The aim is to locate the share of P replaced by C for which the entropy at 298 K of MoP (WC type) comes to 13.4 J/(K·mol of atoms) within 0.4 J/(K·mol of atoms), using r2SCAN in VASP. We can run the calculation at 0, 33.3, 66.7 and 100 % and at no other setting.

The first run, at 66.7 %, gives 16.8 J/(K·mol of atoms). That is higher than wanted. To find out in which direction to move, a second run was done at 100 %, with the result 13.4 J/(K·mol of atoms). That meets the target within the tolerance, so we can stop here.